Adjusting thickness of a hydrogen-capped film with (111) faces to reach a target electron affinity in Si (diamond)

Target for this search: an electron affinity of 3.51 eV for Si (diamond), within 0.01 eV, set by choosing the thickness of a hydrogen-capped film with (111) faces. The runs are done with HSEsol in VASP. Relaxation of the structures had been done with PBE before this step. Runs are possible only at the following settings: 9.5, 12.6, 15.8 and 18.9 Å.

The search begins at 18.9 Å, which gives 3.70 eV. Starting from an end setting gave a result that is too high. The search therefore proceeds in the one direction left open, to 12.6 Å, where the result is 3.60 eV.

Going further in the same direction, the run at 9.5 Å gives 3.51 eV. Being within the tolerance, this result concludes the search.